In this example, runs with PET-OMat-S in UPET 0.3.1 are made at different settings of biaxial strain in the (010) plane until the volume per atom of ZrO2 (P2_1/c) lies within 0.02 Å³ of 11.86 Å³. Runs can be carried out at -1.5, -1, -0.5 and 0 %, and at no other setting.

Starting at -1.5 %, the calculation gives 11.83 Å³. The current value is too low, and stretching a crystal usually gives it more volume. Accordingly, -0.5 % is chosen next. It gives 11.97 Å³.

Since the target falls between the values at -1.5 % and -0.5 %, the next run is at -1 %. It gives 11.91 Å³. Thus no setting qualifies. The target of 11.86 Å³ is bracketed by -1.5 % and -1 %, adjacent in the list of settings, and both fall outside the tolerance. Closest: -1.5 %, with 11.83 Å³. Linear interpolation between the two results: about -1.31 %.